Search for the biaxial strain in the (001) plane that gives W3Si5Ge (Cm) a target mean nearest-neighbour distance

Sought: the biaxial strain in the (001) plane at which the mean nearest-neighbour distance of W3Si5Ge (Cm) reaches 2.618 Å, within 0.001 Å. This is answered by calculations with PET-OMAD-S in UPET 0.3.1. Runs can be performed at the following settings only: 0, +1.2, +2.4 and +3.6 %.

A first run at 0 % gives 2.598 Å.

The value so far is too low. Since stretching a crystal usually moves its atoms apart, +2.4 % was run next. It gave 2.618 Å. With this, the target of 2.618 Å is matched within the tolerance. The search ends here.